To find the pressure that gives GaP (zinc blende) a volume per atom of 19.967 Å³ (within 0.020 Å³), I ran a series of PBEsol calculations in VASP 6.6.1. The set of settings is fixed at 0, 0.5, 1 and 2 GPa, and runs outside that set are not possible.

A first run at 0 GPa comes out at 20.071 Å³. The value so far is too high. Since pressure lowers the volume per atom, the next setting to try is 0.5 GPa, which gives 19.957 Å³. That falls within the tolerance around the target, which ends the search.